At which thickness of a film with (100) faces does InHO2 (Pmn2_1) reach an electron affinity of 4.68 eV, within 0.02 eV? We answer this with r2SCAN+rVV10 calculations in the unnamed code. The available settings are 6.7, 10, 13.3 and 16.7 Å, and runs are limited to these.

A first run at 16.7 Å returns 4.39 eV. Starting from an extreme setting left just one direction open once the first value proved too low. Next in line is 10 Å, which yields 4.52 eV. Still short of the target, though in the right direction, we continue to 6.7 Å and get 4.69 eV. Since this falls within the tolerance, no further run is needed.